One candidate at a time, revPBE+D3(BJ) calculations in CP2K 2026.2 give the minimum direct gap of 11 crystals of two elements, with the aim of reaching 6.792 eV within 0.300 eV. The following table lists the volume per atom of each candidate, taken from earlier calculations.

| candidate | volume per atom (Å³) |
|---|---|
| BP (wurtzite) | 11.10 |
| CdCl2 (R-3m) | 24.58 |
| SnO2 (Imma) | 21.52 |
| GeO2 (Ima2) | 18.83 |
| AlCl3 (C2/m) | 21.45 |
| In2Se3 (Imm2) | 28.32 |
| HgS (P3_221) | 22.87 |
| InTe (P6_3/mmc) | 34.92 |
| LiCl (rock salt) | 15.60 |
| SiO2 (I4_1/amd) | 8.58 |
| RbBr (rock salt) | 42.44 |

Since earlier results for crystals of two elements show that those with a larger volume per atom mostly have a smaller minimum direct gap, the volume per atom of each candidate offered a guide to where its minimum direct gap would lie.

Starting with In2Se3, the calculation gives 0.231 eV.

The result lies below the target. The next candidate therefore has a smaller volume per atom: BP, at 11.10 Å³, which gives 2.813 eV.

With the value too low, a candidate with a smaller volume per atom follows. SiO2, whose volume per atom is 8.58 Å³, gives 6.918 eV.

With this, the search has found the crystal it was looking for after three runs.